The Debye temperature of crystals of three elements and the selection of a candidate

To find which of 8 crystals of three elements reaches a Debye temperature of 817.17 K within 30.00 K, the candidates are calculated one by one with PBEsol in the unnamed code.

The following table gives the known mean atomic mass of every candidate.

```
candidate,mean atomic mass (u)
TiMoN2 (P312),42.96
Ti2AlPt (P3m1),79.45
YAl4N5 (C2/m),26.69
Ti3Mo3Si4 (Amm2),54.38
AlNiRu (P3m1),62.25
HgSn5Se6 (C2/m),105.66
Mg2ZnO3 (P2_1/m),27.00
Li3Ag5O4 (C2/m),52.01
```

As earlier results for crystals of three elements show, those with a higher mean atomic mass tend to have a lower Debye temperature, which serves as a guide in choosing candidates.

1. A first calculation for Mg2ZnO3 yields 716.81 K.
2. Next comes YAl4N5, chosen for its lower mean atomic mass of 26.69 u because the last result was too low, and it yields 819.87 K.

This crystal is therefore the one that was sought.